**Finding the shear strain between [100] and [010] at which HfO2 (P2_1/c) reaches a chosen mean nearest-neighbour distance**

Using VASP 6.6.1 with PBEsol, several runs were made to find the shear strain between [100] and [010] at which HfO2 (P2_1/c) has a mean nearest-neighbour distance of 2.0606 Å, allowing a difference of 0.0004 Å. Calculations can only be carried out at the following settings: 0, +1.5, +3 and +4.5 %.

The first run, at +1.5 %, gives 2.0636 Å.

Because the result is too high and the direction is not yet known, a second run is made at 0 %. This gives 2.0654 Å.

A linear estimate from the last two runs gives about +4.0 %. The next run is therefore made at +4.5 %, the nearest available setting, and gives 2.0568 Å.

Drawing a straight line through the last two results puts the target at about +2.5 %. The closest available setting is +3 %, and there the value is 2.0605 Å.

This meets the target of 2.0606 Å within the tolerance, and the search ends.